Finding a crystal with a chosen band gap among crystals that contain titanium

Among 11 crystals that contain titanium, we want one whose band gap comes to 2.246 eV, within 0.100 eV. The calculations use LDA in GPAW, one candidate at a time. A different method, r2SCAN, was used earlier to relax the crystal structures.

Here is the mean atomic mass of each candidate, which is already known:

\begin{tabular}{lrr}
\hline
candidate & structure & mean atomic mass (u) \\
\hline
Ti2VMoSi4 & Pmmm & 44 \\
TiGeO4 & Pnc2 & 31 \\
TiSiO4 & Cc & 23 \\
TiAu4 & I4/m & 167 \\
HfTi5Si4 & P4/m & 53 \\
Ca2TiSnO6 & R3 & 34 \\
Hf2TiGeO8 & Cm & 50 \\
Ti2Al2RhIrRu2 & I4mm & 81 \\
TiSnPb2O6 & P4mm & 68 \\
TiSiGeSnO8 & P1 & 33 \\
TiNbSi4 & F222 & 42 \\
\hline
\end{tabular}

To choose well, we use what earlier results show for crystals that contain titanium, namely that a higher mean atomic mass mostly comes with a smaller band gap.

We start with Ti2Al2RhIrRu2. Its band gap comes out as 0.000 eV. The value is below the target. We move to a lower mean atomic mass and pick TiSiO4, with 23 u, which gives 4.034 eV. A linear estimate based on the last two results points to a mean atomic mass of about 49 u. We pick Hf2TiGeO8, whose mean atomic mass of 50 u is nearest among the remaining crystals, and get 3.014 eV. If we draw a straight line through the last two results, the target falls at a mean atomic mass of about 70 u. The closest remaining candidate is TiSnPb2O6 (68 u), which gives 2.217 eV. That is the crystal we wanted. The search ends here.